Question: at which biaxial strain in the (001) plane does the density of GaRu (CsCl type) come to 10.671 g/cm³, within 0.020 g/cm³? I answer it with HSE06 calculations in VASP. My choice is limited to -1.5, -0.75, 0, +0.75 and +1.5 %.

Starting point 0 %. Result: 10.560 g/cm³. The value so far is too low. Since stretching a crystal usually lowers its density, I moved to -1.5 %, which gave 10.711 g/cm³. Bracketed by -1.5 % and 0 %. I try -0.75 %, which lies between, and get 10.621 g/cm³. The results for -1.5 % and -0.75 % lie on either side of 10.671 g/cm³, and these two settings are neighbours. Both are outside the tolerance, so the search stops here. -1.5 % comes closest, with 10.711 g/cm³. A linear estimate gives -1.17 % for the target.